At which biaxial strain in the (11-20) plane does the mean nearest-neighbour distance of Ge3N4 (P6_3/m) reach 1.8447 Å, within 0.0006 Å? We answer this with MACE-MPA-0+D3(BJ) calculations in MACE 0.3.16. Our calculations admit no settings other than 0, +1, +2 and +3 %.

A first calculation at 0 % returns 1.8395 Å. So far the value is too low. Given that stretching a crystal usually moves its atoms apart, the search turns to +2 %, where the calculation yields 1.8481 Å.

Drawing a straight line through the last two results, we expect the target at about +1.2 %. The nearest setting we can use is +1 %, which yields 1.8444 Å. This meets the target 1.8447 Å within the tolerance and ends the search after three runs.